### Mean nearest-neighbour distance of GeO2 (rutile) as a function of biaxial strain in the (110) plane

Aim: to find the biaxial strain in the (110) plane at which the mean nearest-neighbour distance of GeO2 (rutile) reaches 1.901 Å, within 0.001 Å. Method: LDA calculations in SIESTA. Only the settings 0, +0.5, +1 and +1.5 % are available for the calculations.

At +1.5 % the first result is 1.906 Å.

The current result is too high. It is known that stretching a crystal usually moves its atoms apart, so the search moves to +0.5 %, where the value is 1.897 Å.

Estimate (straight line through the last two runs): about +0.94 %. Next run at +1 %, nearest available. Result: 1.902 Å.

The result agrees with the target of 1.901 Å to within the tolerance, so the search is complete after three runs.

The table below records every run in the sequence in which it was made.

```
strain (%)  mean nearest-neighbour distance (Å)
1.5                                       1.906
0.5                                       1.897
1                                         1.902
```